Out of 12 crystals of space group Cm that contain nitrogen, we look for one with a band gap of 0.491 eV, within 0.090 eV, and compute the band gap one candidate at a time with RPBE in SIESTA 5.4.2. We take the crystal structures as relaxed beforehand with PBE, and compute everything here on top of them.

The mean atomic mass is known for each crystal, and we list it below:

| candidate | mean atomic mass (u) |
|---|---|
| Al2B2PN3 | 18.57 |
| YAl2In2N5 | 44.25 |
| Ga2B2PN3 | 29.26 |
| Al4Ga4As5PN2 | 51.28 |
| B8PN7 | 13.47 |
| Cr2WMoN4 | 54.98 |
| YAl2Ga4InN8 | 40.54 |
| Zr2Hf3TiN6 | 70.82 |
| Al2Ga2As2PN | 48.53 |
| SiGeN2O | 28.95 |
| YSc4Al2InN8 | 34.35 |
| Al2Ga2AsP2N | 43.04 |

Here the mean atomic mass helps us. For crystals of space group Cm that contain nitrogen, earlier results show that a higher mean atomic mass mostly means a smaller band gap, so we pick candidates accordingly.

We begin with Ga2B2PN3 and get 1.184 eV. Since we're above the target, we try YAl2Ga4InN8, with its higher mean atomic mass of 40.54 u. It gives 1.780 eV. With YAl2Ga4InN8, we move further from the target instead of closer. So mean atomic mass doesn't decide everything, and we go on. Since we're above the target, we try Cr2WMoN4, with its higher mean atomic mass of 54.98 u. It gives 0.000 eV. Fitting a straight line to the last two results, we land at a mean atomic mass of roughly 51.00 u. Among those left, Al4Ga4As5PN2 is closest with 51.28 u, and it gives 0.522 eV. Here we find it: this is the crystal we are after.